The share of Co replaced by Ir required for a chosen lattice parameter b in Co3PdSi8 (Cmmm)

We want the share of Co replaced by Ir at which Co3PdSi8 (Cmmm) has a lattice parameter b of 11.13 Å, to within 0.02 Å. The runs use LDA in the unnamed plane-wave code. The available settings are 0, 33.3, 66.7 and 100 %. There are no runs at any other setting.

Starting point: 33.3 %, which gives 10.94 Å.

66.7 % next, since the result is too low and a single run shows no direction. It gives 11.13 Å.

This lies within the tolerance of the target, and the search is done.